Calculations with PBEsol in the unnamed plane-wave code are used to find which of 12 crystals of space group Pmmn reaches a density of 5.52 g/cm³, within 0.20 g/cm³. We go through the candidates one by one.

Each candidate comes with a known mean atomic mass, as listed here.

```
candidate  mean atomic mass (u)
BaSrCuO3                  56.08
AlCu                      45.26
Li2VAlO4                  19.48
KV2O5                     27.62
AlAg                      67.43
InBi                     161.90
V2O5                      25.98
Gd4BiSbO4                102.37
CaCu2O3                   35.86
Nb2CN                     52.96
CdSnSbCl                  97.08
Ge2TeS                    76.23
```

In earlier results for crystals of space group Pmmn, crystals with a higher mean atomic mass mostly show a higher density. The choice of candidate follows this trend.

1. The search opens with BaSrCuO3, whose density turns out to be 6.07 g/cm³.
2. The value is above the target. We therefore choose AlCu, which has a lower mean atomic mass of 45.26 u, and obtain 5.70 g/cm³.

That is close enough to 5.52 g/cm³, and the search ends with this crystal.